Calculations with MS2, carried out in VASP for one candidate after another, are used to find which of 8 crystals of space group C2/m has an effective electron mass of 0.385 mₑ within 0.008 mₑ. The structures used here are those obtained from a preceding relaxation with r2SCAN. Values of the band gap, known from earlier calculations, are available for all candidates and are gathered below.

```
candidate  band gap (eV)
Y2Hf2O7             4.62
AgSbS3              1.07
Y2Si2O7             5.17
YScInN3             1.17
AgPS3               1.72
Y2Ge2O7             4.39
YScAlN3             0.60
YScGaN3             0.93
```

Earlier results for crystals of space group C2/m show that those with a larger band gap mostly have a larger effective electron mass. This trend guides the choice of candidates. We begin with YScAlN3, which gives 0.316 mₑ. With the last value too low, YScGaN3 is taken next, as its band gap (0.93 eV) is larger. The calculation yields 0.390 mₑ. The crystal sought is therefore this one, found within the tolerance of the target after two runs.